The question is at which biaxial strain in the (0001) plane the band gap of ZnSe (wurtzite) reaches 1.161 eV, within 0.010 eV. I answer it with PBEsol calculations in FLEUR. Keep in mind that the setup allows 0, +1, +2 and +3 % and nothing else.

I start at 0 % and get 1.276 eV.

The first run was made at an extreme of the available settings, and the value obtained was too high. Only the settings on one side therefore remain, and +2 % is taken next. It gives 1.165 eV. That is within the tolerance, and the search stops here.